The task is to find the biaxial strain in the (001) plane at which GaB2PN2 (I-4m2) has an elastic constant C44 of 176.06 GPa, to within 3.00 GPa. The elastic constant C44 is calculated with PBEsol in Quantum ESPRESSO. The available settings are 0, +1.2, +2.4 and +3.6 %, and no other values can be run.

A first run is made at 0 %, and it gives 195.92 GPa. Next comes +2.4 %, which gives 174.58 GPa. It is chosen because the first run, made at the extreme setting, gave a value that was too high, so only settings on the opposite side are left to try. This meets the target of 176.06 GPa within the tolerance, and the search ends.